**The minimum direct gap of crystals of space group C2/c and the search for a given value**

I searched 13 crystals of space group C2/c for a minimum direct gap of 1.3 eV, allowing 0.1 eV. The calculations were made with LAK in VASP, one candidate after another. For the structures themselves, I relied on an earlier relaxation with PBEsol.

For all candidates the mean atomic mass was already available, as follows:

```
candidate	mean atomic mass (u)
Pb2TeS5	88
Sc2AlN3	26
Sr2TeO5	48
SbO2	51
SrC2S2N2	29
Pb2TeSe5	117
MgTiO3	24
AlIn2N3	50
Au2GeO2	100
Ca2TeO5	36
Ge2SnO6	40
AlGa2N3	35
LiNbO3	30
```

The search was guided by a trend seen in earlier results for crystals of space group C2/c, namely that a higher mean atomic mass mostly comes with a smaller minimum direct gap.

Starting with Pb2TeSe5, I obtained a minimum direct gap of 0.8 eV.

To bring the value up, the next crystal needed a lower mean atomic mass. I took Au2GeO2, with 100 u, and the result was 1.3 eV.

That result identifies the crystal I was looking for, and no further candidates were examined.